## Finding the biaxial strain in the (001) plane at which WMo (CsCl type) reaches a target density

The aim is to find the biaxial strain in the (001) plane at which WMo (CsCl type) has a density of 14.30 g/cm³, within 0.02 g/cm³. Each run is a PBE calculation in Quantum ESPRESSO. Runs are possible at -0.75, 0, +0.75 and +1.5 % only.

Run 1, at 0 %: 14.60 g/cm³. The search moves to +1.5 %, because the value is too high and stretching a crystal usually lowers its density. At +1.5 % the result is 14.31 g/cm³. That meets the target of 14.30 g/cm³. Search complete.